Density of LaY3O6 (R3) as a function of biaxial strain in the (0001) plane

At what biaxial strain in the (0001) plane is the density of LaY3O6 (R3) equal to 5.376 g/cm³, within 0.010 g/cm³? PET-OMat-S calculations in UPET give the answer. Calculations can be done at -1.2, 0, +1.2 and +2.4 % and at no other setting.

The first run, at 0 %, gives 5.406 g/cm³. So far the result is too high. Because stretching a crystal usually lowers its density, the search moves to +2.4 %, which gives 5.269 g/cm³. The target sits between the runs at 0 % and +2.4 %, so the next run is at +1.2 %, with 5.337 g/cm³. The search ends without a match. The target of 5.376 g/cm³ falls between the results for 0 % and +1.2 %, which are adjacent settings, and both miss the tolerance. 0 % comes closest at 5.406 g/cm³. Linear interpolation puts the target near +0.5 %.